We screen 8 crystals that contain fluorine for a band gap of 6.173 eV, allowing 0.300 eV, with sequential PBEsol calculations in SIESTA. Before computing these values, we optimize the structures with r2SCAN. We list the known mean atomic mass of the candidates below.

```
candidate          mean atomic mass (u)
CsKAl2F8 (P-4m2)                  31.50
Li2PbF6 (P321)                    37.23
CsIn2MoF6 (Fm-3m)                 57.25
Li2SiF6 (P321)                    17.33
In2NiF4 (I4/mmm)                  52.05
Li2GeF6 (P321)                    22.28
Li2SnF6 (P321)                    27.40
CrIn2F4 (I4/mmm)                  51.09
```

The choice of candidates follows a trend seen in earlier results for crystals that contain fluorine. In these, a higher mean atomic mass usually comes with a smaller band gap. Our first calculation, for Li2PbF6, gives 3.280 eV. The result lies below the target, which points to Li2GeF6 with its lower mean atomic mass of 22.28 u. It yields 6.351 eV. The value matches the target of 6.173 eV within the tolerance, so this crystal ends the search after two runs.